For Hf2Ti3N5 (Immm), the biaxial strain in the (001) plane is sought at which the density comes to 9.38 g/cm³ (within 0.02 g/cm³). The runs use PBEsol in VASP 6.6.1. Runs are possible only at the following settings: -1.6, -0.8, 0, +0.8 and +1.6 %.

Starting at 0 %, the result is 9.29 g/cm³. So far the value is too low, and stretching a crystal usually lowers its density. Hence the next run uses -0.8 %. Result: 9.39 g/cm³. The result is close enough to 9.38 g/cm³, and the search is complete after two runs. By interpolation, the setting for exactly 9.38 g/cm³ is about -0.720 %.